## Selecting one of the crystals of space group Fm-3m that contain oxygen by its Young's modulus

Among 13 crystals of space group Fm-3m that contain oxygen, one is sought whose Young's modulus lies within 6 GPa of 81 GPa. Each candidate is calculated in turn with MACE-MPA-0 in MACE 0.3.16. For each candidate, the formation energy is already available from previous calculations, as follows.

| candidate | formation energy (eV/atom) |
|---|---|
| K2NbRuO6 | -1.961 |
| HfNbPb2O6 | -2.380 |
| Ba2HfTiO6 | -3.372 |
| NaLaTi2O6 | -3.156 |
| TaAlPb2O6 | -2.363 |
| Sr2CdOsO6 | -1.927 |
| NaNdTa2O6 | -2.821 |
| Sr2RuSnO6 | -2.069 |
| Ba2TiTaO6 | -3.165 |
| BaCaSn2O6 | -2.269 |
| Sc6Al2O | -0.927 |
| PaBa2NdO6 | -3.401 |
| LiRePb2O6 | -1.604 |

For crystals of space group Fm-3m that contain oxygen, previous results show that the Young's modulus is mostly lower where the formation energy is higher. The next candidate is chosen with this in mind. The calculation of TaAlPb2O6, as first candidate, yields 208 GPa. The result exceeds the target. The next candidate therefore has a higher formation energy: LiRePb2O6 (-1.604 eV/atom), which gives 69 GPa. Estimate (straight line through the last two results): formation energy about -1.670 eV/atom. Nearest remaining: Sr2CdOsO6 (-1.927 eV/atom). Result: 82 GPa. This crystal meets the target of 81 GPa, which concludes the search after three runs.